# Screening crystals with the wurtzite structure for a target band gap

Which of 14 crystals with the wurtzite structure has a band gap of 1.9 eV, within 0.2 eV? To find out, the band gap is calculated with G0W0@LDA in ABINIT, one candidate at a time. These calculations start from structures that had already been relaxed with PBE. What is known in advance is the mean atomic mass of each candidate, given in the following table.

| candidate | mean atomic mass (u) |
|---|---|
| LiCl | 21.2 |
| ZnO | 40.7 |
| AlP | 29.0 |
| MgTe | 76.0 |
| BP | 20.9 |
| SiC | 20.0 |
| BN | 12.4 |
| CuBr | 71.7 |
| BeS | 20.5 |
| BAs | 42.9 |
| CuCl | 49.5 |
| MgO | 20.2 |
| AlN | 20.5 |
| BeTe | 68.3 |

Earlier results for crystals with the wurtzite structure show that those with a higher mean atomic mass mostly have a smaller band gap. This guides the choice of the next candidate.

1. The search starts with AlN, whose band gap turns out to be 5.7 eV.
2. That is too high, so the next candidate should have a higher mean atomic mass: CuCl, at 49.5 u. It gives 1.6 eV.
3. A linear estimate from the last two results points to a mean atomic mass near 47.4 u. The closest remaining candidate is BAs, with 42.9 u, and its result is 1.8 eV.

This time the value, 1.8 eV for BAs, lies within tolerance, so the search stops after three runs.